Crystals of space group I-42m screened for mean nearest-neighbour distance

To identify a crystal with a mean nearest-neighbour distance of 2.705 Å (tolerance 0.020 Å) among 12 crystals of space group I-42m, candidates were calculated sequentially with LDA in GPAW. Candidates and their known mean atomic masses:

```
candidate     mean atomic mass (u)
AlIn3As4                      83.9
ScAl2BiO6                     40.4
Ga4Fe2WMoGe4                  80.1
In4GeSb2Se                   106.8
ZnCu2SiS4                     43.6
AlIn3Sb4                     107.3
ZnAg2SnS4                     66.0
Ga4GeSb2Se                    84.3
GaCu2BS4                      42.0
Al4GeSb2Se                    62.9
KNb2BiO6                      53.0
Hf4SiGe3S4                    90.7
```

Among crystals of space group I-42m, a higher mean atomic mass has mostly been found together with a larger mean nearest-neighbour distance in earlier results. This trend is used to select candidates.

The search starts with ZnCu2SiS4, which gives 2.190 Å.

The result falls short of the target. The next candidate has a higher mean atomic mass: Hf4SiGe3S4 (90.7 u), which gives 2.591 Å.

A straight line through the last two results puts the target at a mean atomic mass of about 104.1 u. Of the remaining candidates, In4GeSb2Se comes nearest (106.8 u), and it gives 2.653 Å.

Too low. Moving to a higher mean atomic mass, the next run is AlIn3Sb4 (mean atomic mass 107.3 u), with a result of 2.699 Å.

The result matches the target, which identifies this crystal as the one sought and ends the search.